Calculations with PBEsol in VASP are carried out at several settings of biaxial strain in the (0001) plane in order to determine where the minimum direct gap of ScAl2GaO6 (R3) reaches 4.99 eV, within 0.02 eV. Runs can be carried out at -2.25, -1.5, -0.75 and 0 % only.

A first calculation is carried out at 0 %. It gives 4.75 eV.

With the first run placed at the limit of the range and its value below the target, the choice of direction is fixed. The workflow proceeds to -1.5 %, for which the result is 4.99 eV. This result is within the tolerance, and the search ends after two runs.